Out of 8 crystals that contain barium, we wanted the one whose mean nearest-neighbour distance is 2.69 Å, give or take 0.03 Å. Each candidate was calculated in turn with PBEsol, using VASP. For each candidate, the mean atomic mass is already known, as listed below.

| candidate | structure | mean atomic mass (u) |
|---|---|---|
| Ba3BPO3 | P6_3/mmc | 63 |
| BaMnBiP | I4/mmm | 108 |
| Ba2NiWS6 | Fm-3m | 71 |
| BaZnC2O6 | R-3m | 32 |
| BaSrBi2O6 | Cm | 74 |
| Ba2SrTi3O9 | Pm | 43 |
| Ba2VSbO6 | Fm-3m | 54 |
| BaSrZrHfO6 | P4_2/mmc | 59 |

Earlier results for crystals that contain barium show that those with a higher mean atomic mass mostly have a larger mean nearest-neighbour distance. That gives a sensible way to choose which candidate to try.

The search begins with BaSrZrHfO6. Its mean nearest-neighbour distance is 2.24 Å.

That is too low, so the next candidate should have a higher mean atomic mass: BaSrBi2O6, with a mean atomic mass of 74 u. It gives 2.24 Å.

Since the value falls short, the next candidate is BaMnBiP, whose mean atomic mass of 108 u is higher. The result is 2.83 Å.

So the search ends here with no hit. It is worth seeing how that conclusion is reached. The results and the guiding rule together say the wanted crystal should have a mean atomic mass between 74 u and 108 u, and when I checked the candidates we had not run yet, none of them fell between those values. The closest result was BaMnBiP's, at 2.83 Å.